This page records a search for the strain along [100] under uniaxial stress at which the minimum direct gap of AlGa2InAs4 (Pm) comes to 1.55 eV, with a tolerance of 0.01 eV. All runs use PBE0@PBE in GPAW 26.7.0. Before these calculations, all structures had been relaxed using r2SCAN. The set of possible runs is fixed: -1.5, -0.75, 0, +0.75 and +1.5 %.

We start at 0 %, which gives 1.61 eV.

That is too high, and a single run does not show which way to go, so a second run is made at +0.75 %. It gives 1.56 eV.

That is within the tolerance, and the search is complete.